Here I try to find, out of 8 crystals of space group Amm2 that contain tin, one whose maximum zone-centre phonon frequency without LO shift is 240 cm⁻¹ within 20 cm⁻¹. Each candidate is calculated separately with GFN1-xTB in tblite.

I already have the mean atomic mass for every candidate, as listed here.

| candidate | mean atomic mass (u) |
|---|---|
| Si5Sn | 43.2 |
| Si3SnC4 | 31.4 |
| Ge7Sn | 78.4 |
| Si3Ge4Sn | 61.7 |
| Si5Sn3 | 62.1 |
| GeSnC14 | 22.5 |
| Si7Sn | 39.4 |
| Ge4Sn3Pb | 106.7 |

Among crystals of space group Amm2 that contain tin, those with a higher mean atomic mass have mostly shown a lower maximum zone-centre phonon frequency without LO shift in earlier results. I relied on this when selecting candidates. For Si5Sn, the first candidate, I get 483 cm⁻¹. Too high, so next comes Si5Sn3 with a higher mean atomic mass of 62.1 u, giving 466 cm⁻¹. Since the value is above the target, I choose Ge7Sn, whose mean atomic mass is higher at 78.4 u. Its result is 240 cm⁻¹. With this result, the search is complete. This is the crystal I was after.